Which of the crystals of space group Immm has the wanted density

The task is to find, among 10 crystals of space group Immm, a crystal whose density is 6.48 g/cm³ to within 0.30 g/cm³. The density is computed with MACE-MPA-0 in MACE, one crystal after another.

The table lists the mean atomic mass of the candidates, which is known in advance.

```
candidate  mean atomic mass (u)
Ca2MgO3                   25.41
ZrSi3O8                   25.29
LuBi2N3                  105.83
Rh2Ru                    102.30
K2MgO2                    26.90
HfSi2GeO8                 36.27
Sc3SN2                    32.49
Ge2PbSe3                  98.23
Sr3Al2Sn2                 79.18
VW2Si6                    65.24
```

In earlier work on crystals of space group Immm, crystals with a higher mean atomic mass mostly had a higher density. We rely on this trend, within crystals of space group Immm, to pick the next candidate.

For Sc3SN2, the first crystal we calculate, the density is 4.06 g/cm³.

The result is below target, so VW2Si6, with a higher mean atomic mass of 65.24 u, is next. It gives 8.12 g/cm³.

The value exceeds the target. Next is HfSi2GeO8, with a lower mean atomic mass, namely 36.27 u. The calculation gives 6.31 g/cm³.

That makes it the crystal we set out to find.